For Y2AlGaNi8 (Cmmm), the density is to be brought to 7.56 g/cm³ within 0.01 g/cm³ by choosing the biaxial strain in the (010) plane. Runs use PBEsol in the unnamed code. Calculations are limited to -0.5, 0, +0.5 and +1 %.

A first run is made at +0.5 %. It gives 7.52 g/cm³.

0 % is tried next because the value so far is too low and stretching a crystal usually lowers its density. The result is 7.56 g/cm³. That is within the tolerance, so the search ends here.